For HfTi5CN5 (Cm), we look for the strain along [100] under uniaxial stress that brings the uniaxial stress to -3.785 GPa, within 0.500 GPa. Each run uses PET-MAD-S 1.6 in UPET 0.3.1. The settings we can actually compute are -1, -0.5, +0.5 and +1 %, and that is the full list.

The first run, at +1 %, gives 4.248 GPa. Right now we are too high. Here the physics helps: more stretching needs more tensile stress. That points us to +0.5 %, which gives 2.178 GPa.

A straight line through the last two runs hits the target at about -0.94 %. The nearest setting we can use is -1 %, and it gives -4.613 GPa. We now have the target between -1 % and +0.5 %, so the next run is at -0.5 %. It gives -2.249 GPa. The target of -3.785 GPa falls between the results for -1 % and -0.5 %, two neighbouring settings, but neither result lands within the tolerance. The closer one is -1 %, at -4.613 GPa. If we draw a straight line between the two results, it reaches -3.785 GPa at about -0.82 %.